# SnS2 (CdI2 type): setting the ionisation energy by varying the number of layers

For SnS2 (CdI2 type), the number of layers is sought at which the ionisation energy comes to 7.56 eV (within 0.01 eV). Calculations with PBE0@PBE in GPAW were used for this. Structural relaxation was done separately with PBE+D3(BJ), and the relaxed structures were used as input. Calculations can be carried out at 1, 2, 3 and 5 layers only.

Starting at 1 layer, the result is 7.69 eV. The first run was made at an extreme of the available settings, and its result was too high. Only settings on one side therefore remain, so 2 layers was tried next. This gave 7.65 eV. The change was in the right direction but too small, so the next run was made further on, at 3 layers. This gives 7.60 eV. The direction was correct but the step was too short. At 5 layers, further along, 7.56 eV is obtained. The result is close enough to the target of 7.56 eV, and four runs were needed in total.